### Biaxial strain in the (001) plane required for a target mean nearest-neighbour distance in Ga2InP3 (Imm2)

For Ga2InP3 (Imm2), the biaxial strain in the (001) plane is varied until the mean nearest-neighbour distance is within 0.0020 Å of 2.3964 Å. The runs use PBEsol in VASP. The available settings are limited to -2, -1, 0, +1 and +2 %.

Starting at -1 %, the result is 2.3729 Å. So far the result is too low. It is known that stretching a crystal usually moves its atoms apart. This points to +1 % as the next setting, and it gives 2.3889 Å. Fitting a straight line to the last two results puts the target near +1.9 %. The run is made at +2 %, the nearest available setting, giving 2.3965 Å. The value falls inside the tolerance, which ends the search.